**Tuning the strain normal to the plane of NbGa3 (I4/mmm) through the biaxial strain in the (001) plane**

Using r2SCAN in the unnamed code, we search for the biaxial strain in the (001) plane that gives NbGa3 (I4/mmm) a strain normal to the plane of -0.336 %, within 0.060 %. At settings other than -1.5, -0.75, +0.75 and +1.5 %, no runs could be done.

A first run at -1.5 % results in 0.610 %. Up to this point the value was too high. It is known that a crystal that is stretched in a plane usually gets thinner across it, so the search moved to +0.75 % and obtained -0.305 %. This meets the target within the tolerance, which ended the search.